The question here concerns MgAl2C2 (P-3m1): what biaxial strain in the (11-20) plane brings its Young's modulus to 244 GPa, give or take 2 GPa? Calculations with PBEsol, carried out in Quantum ESPRESSO, provide the answer. Runs can be made at -1.6, -0.8, 0, +0.8 and +1.6 %, but not at values in between or beyond these.

At 0 %, the initial run gives a value of 232 GPa.

So far the value is below the target. To learn which way to go, we make a second run at +1.6 %, and it returns 210 GPa.

If the last two results are joined by a straight line, the target falls at about -0.87 %. The closest setting on offer is -0.8 %, which gives 243 GPa.

The result is close enough to the target value of 244 GPa to fall within the tolerance, and the search is complete after three runs.